For Cs2AgBiCl6 (Fm-3m), the question is which biaxial strain in the (001) plane gives a minimum direct gap of 3.00 eV within 0.01 eV. Each run is an SCAN+rVV10 calculation in VASP. The geometries were relaxed with HSE06 prior to these calculations. Calculations are available only at -2.25, -1.5, -0.75 and 0 %.

Starting at 0 %, the run gives 3.07 eV. A value above the target at the end of the range leaves only one direction open. The run with −0.75 % comes next and gives 3.06 eV. Continuing in the same direction, the run at −1.5 % gives 3.00 eV. With this run the target of 3.00 eV is reached within the tolerance, after three runs in all.